# Selecting from crystals of space group P1 by band gap

The question is which of 11 crystals of space group P1 reaches a band gap of 1.240 eV, with a tolerance of 0.100 eV. PBE calculations in VASP test one candidate at a time. The following values of formation energy for the candidates come from earlier calculations.

```
candidate	formation energy (eV/atom)
YAl6GaO12	-2.8699
Na3LiFe4Se8	-0.5722
GaIn3Se3S3	-0.4641
Ca4Zr4S7O5	-2.3136
AlGaIn6P8	-0.2820
AlGa3In2AsP5	-0.3659
MgZnGeSnN4	-0.2550
Mg4HfSi2SnN8	-0.9846
NaLi7B4O10	-2.2620
Nb4AsP3	-0.9408
Mg2Zn2Si4P3N5	-0.6674
```

Within crystals of space group P1, formation energy and band gap mostly move in opposite directions in earlier results, with a higher formation energy giving a smaller band gap. This guides which candidate comes next.

1. The first candidate is Ca4Zr4S7O5, and its band gap comes out as 2.049 eV.
2. That is too high, so a crystal with a higher formation energy comes next: NaLi7B4O10, with −2.2620 eV/atom. It gives 4.475 eV.
3. Against expectation, the value for NaLi7B4O10 moves off target. Other factors besides formation energy play a part, and the search goes on. Since the value is too high, MgZnGeSnN4 follows, with its higher formation energy of −0.2550 eV/atom. The result is 1.193 eV.

Its result matches the target of 1.240 eV within the tolerance, and the search stops after three runs.